**Finding the pressure that gives GeSe (rock salt) a target density**

Which pressure brings the density of GeSe (rock salt) to 5.63 g/cm³, within 0.01 g/cm³? The answer is sought with MACE-MPA-0 in MACE 0.3.16. Calculations are available only at the following settings: 0, 0.5, 1 and 2 GPa.

At 0 GPa, the result is 5.55 g/cm³.

The value so far is too low. Since pressure raises the density, the next run moves to 1 GPa, which gives 5.63 g/cm³. The search is complete, since the result now meets the target of 5.63 g/cm³ within the tolerance. It used two runs.